### Looking among crystals of space group I-4 for a given formation energy

Among 9 crystals of space group I-4, I want the one whose formation energy comes to -2.9122 eV/atom within 0.1000 eV/atom. The formation energy is calculated with PBE in VASP 6.6.1, candidate by candidate.

The candidates with their known mean atomic mass:

```
candidate	mean atomic mass (u)
K2CdSiSe4	67
TiSiO4	23
Ti2VAlO8	25
HfTiV4H8	31
K2ZnSiSe4	61
K2HgSiSe4	78
MgCu2GeTe4	92
LiMnPO4	22
FeTc2As	81
```

In earlier results for crystals of space group I-4, mean atomic masses and formation energies mostly rise together, a higher mean atomic mass with a higher formation energy. That guides which candidate I try. For MgCu2GeTe4, the first candidate, the formation energy is -0.2677 eV/atom. Too high, so next a crystal with a lower mean atomic mass: TiSiO4, at 23 u. It gives -2.9249 eV/atom. This crystal meets the target of -2.9122 eV/atom, and the search is over.